We have 9 films that contain hafnium. We look for one with an electron affinity of 5.163 eV, within 0.100 eV. Each candidate is calculated separately with HSE06@PBE, using GPAW. Before these calculations, the structures had been relaxed with PBEsol. Each candidate's band gap is known from earlier calculations and is shown in the table.

```
candidate          crystal structure                     film  band gap (eV)
HfGeO4(101)                   I4_1/a                    8.8 Å            5.1
HfO2(010)                          –   8 Å, Hf at the surface            3.3
Li2HfO3(010)                    C2/c                    4.5 Å            3.6
Zr3Hf2O10(100)                     –   9 Å, Hf at the surface            5.0
HfSnO4(010)                   P2_1/m                    3.5 Å            4.5
ZrHfS4(010)                   P2_1/c                    9.4 Å            1.8
Hf3Sn3Te2S10(110)                  –   8 Å, Te at the surface            1.1
ZrHfSeO3(010)                      –  10 Å, Se at the surface            3.1
HfSnS4(110)                     Imma                    5.1 Å            2.1
```

What do earlier results tell us? For films that contain hafnium, the electron affinity is mostly smaller when the band gap is larger. We pick candidates with this in mind. The search begins with HfSnS4(110), which gives 4.492 eV. The value is below the target. The next candidate should have a smaller band gap. We take ZrHfS4(010), whose band gap is 1.8 eV. The result is 5.108 eV. This crystal meets the target of 5.163 eV. We stop after two runs.